We search 12 crystals that contain tungsten for a formation energy of -0.4211 eV/atom within 0.0300 eV/atom, running rVV10 in Quantum ESPRESSO 7.5 on one candidate after another. The following table gives the mean nearest-neighbour distance of the candidates, taken from earlier calculations.

| candidate | structure | mean nearest-neighbour distance (Å) |
|---|---|---|
| TaWSe4 | P-3m1 | 2.60 |
| TaW7 | Im-3m | 2.78 |
| TiWN | P3m1 | 2.11 |
| TiW7 | Im-3m | 2.77 |
| WS2 | R3m | 2.44 |
| VWN2 | P-6m2 | 2.14 |
| Ta2WN3 | P-6 | 2.09 |
| TiWC | P3m1 | 2.13 |
| AlW3 | Pm-3n | 2.58 |
| WSe2 | P6_3/mmc | 2.57 |
| NbW7 | Im-3m | 2.78 |
| WTe2 | R3m | 2.77 |

For crystals that contain tungsten, earlier results link a larger mean nearest-neighbour distance to a higher formation energy in most cases, and the search follows this trend. The first candidate is AlW3, with a formation energy of -0.0500 eV/atom. Too high. The next choice is TiWC, with a smaller mean nearest-neighbour distance of 2.13 Å, and it returns -0.4417 eV/atom. The result lies within the tolerance, so this is the crystal we look for, found after two runs.